This report covers a search for the biaxial strain in the (001) plane that gives AlGa3O6 (Cm) a density of 5.396 g/cm³ within 0.010 g/cm³, based on PBEsol calculations in VASP. Calculations are restricted to the settings -1.6, -0.8, 0, +0.8 and +1.6 %.

Starting at 0 %, the result is 5.333 g/cm³.
The result so far is too low, and stretching a crystal usually lowers its density. On that basis the search continues with -1.6 %, which returns 5.450 g/cm³.
By a linear estimate the target lies at about -0.86 %. The nearest setting, -0.8 %, is run next and gives 5.392 g/cm³.
This is within tolerance of the target, and the search ends.

For reference, the following table gives every run made so far, in chronological order.

```json
[
  {"strain (%)": 0, "density (g/cm³)": 5.333},
  {"strain (%)": -1.6, "density (g/cm³)": 5.450},
  {"strain (%)": -0.8, "density (g/cm³)": 5.392}
]
```